Calculations with LDA in GPAW were used to determine the thickness of a hydrogen-capped film with (100) faces for which SiSn (Pmma) reaches an electron affinity of 3.71 eV, within 0.02 eV. The geometries used here come from earlier relaxations with PBE. The available runs are restricted to 4.2, 6.3, 8.4 and 10.5 Å, and intermediate settings were not computed.

A first calculation at 8.4 Å yields 3.54 eV. That falls short of the target. To learn which way to move, we ran a second calculation at 6.3 Å, with a result of 3.43 eV. Moving the wrong way, the result called for a run on the other side, at 10.5 Å, which yields 3.71 eV. The result falls within the tolerance, so no further runs are needed. In total the search took three runs.